# Effect of biaxial strain in the (0001) plane on the density of MoN (WC type)

Goal: find the biaxial strain in the (0001) plane at which MoN (WC type) has a density of 8.671 g/cm³, within 0.040 g/cm³. We use PBE calculations in CP2K. Values are available at -3, -1.5, 0, +1.5 and +3 %. Other settings have no entries.

First run: at +3 %, 8.515 g/cm³.

The current value is too low. The next setting is +1.5 %, because stretching a crystal usually lowers its density. The result is 8.695 g/cm³.

This is close enough to 8.671 g/cm³. The search is complete.